Calculations with MACE-MPA-0 in MACE are used to find the share of Ti replaced by Hf at which Ba2SrTi3O9 (Cmmm) has a volume per atom of 14.424 Å³, to within 0.100 Å³. Calculations are available for 0, 33.3, 66.7 and 100 % only.

The search is started at 33.3 %, which gives 13.437 Å³. As the result is too low and its dependence on the setting is not yet known, 66.7 % is tried as a second point. It yields 14.029 Å³. From the last two runs, a straight line suggests about 89 %. The closest setting available is 100 %, which yields 14.642 Å³. The target of 14.424 Å³ falls between the results for 66.7 % and 100 %, which are adjacent settings, yet neither result is within the tolerance. 100 % comes closest, at 14.642 Å³. A straight line between the two results gives about 88 %.